For AlNiCu2 (F-43m), the pressure is varied until the volume per atom is 11.49 Å³ within 0.02 Å³. All runs use WC in SIESTA. Runs are possible only at the following settings: 0, 1.5, 3 and 6 GPa.

At 0 GPa the result is 11.70 Å³.

The value so far is too high. Since pressure lowers the volume per atom, the next run uses 1.5 GPa, which gives 11.61 Å³.

By a straight line through the last two runs, the target lies near 3.5 GPa. At 3 GPa, the nearest available setting, the result is 11.50 Å³.

The result is within the tolerance, and the search stops.

For reference, the complete sequence of runs is tabulated below.

```
pressure (GPa),volume per atom (Å³)
0,11.70
1.5,11.61
3,11.50
```